## Matching a wanted strain normal to the plane for MgTiNi2Bi2 (R3m) by adjusting the biaxial strain in the (0001) plane

Target: a strain normal to the plane of -1.5 % for MgTiNi2Bi2 (R3m), give or take 0.2 %. The setting to find is the biaxial strain in the (0001) plane. Calculations are done with PET-MAD-S 1.6 in UPET. The available settings are -2, -1, +1 and +2 %. There are no runs at any other setting.

We start at +1 %. That gives -0.7 %. The value so far is too high. Since a crystal that is stretched in a plane usually gets thinner across it, the next setting to try is +2 %, on the side that this points to. It gives -1.4 %. That meets the target of -1.5 % within the tolerance, which ends the search.